We have 10 crystals that contain aluminium, and we want the one whose Debye temperature comes to 525 K, give or take 30 K. Each candidate gets its own PET-OMAD-S calculation in UPET.

To guide the choice we have the mean atomic mass for all candidates, as listed here.

\begin{tabular}{lrr}
\hline
candidate & structure & mean atomic mass (u) \\
\hline
Al2GaIn2Sb5 & Cm & 96.2 \\
AlRu3Si2 & P-3m1 & 64.4 \\
Al2GaAsN2 & I-4m2 & 37.8 \\
Ti4Al3Ga & Cmmm & 42.8 \\
VAlB & Cmcm & 29.6 \\
Al3As2P & Cc & 43.6 \\
Al3BN4 & P-43m & 18.5 \\
Al2GaN3 & I-4m2 & 27.6 \\
AlInF6 & R-3 & 32.0 \\
AlIn5As6 & Cm & 87.6 \\
\hline
\end{tabular}

To choose the next candidate, we lean on earlier results for crystals that contain aluminium, which show that those with a higher mean atomic mass mostly have a lower Debye temperature.

We begin with AlIn5As6. The calculation gives 244 K. As the result falls short of the target, AlRu3Si2, with a lower mean atomic mass of 64.4 u, is calculated next and gives 515 K. That matches the target of 525 K, and we can stop after two runs.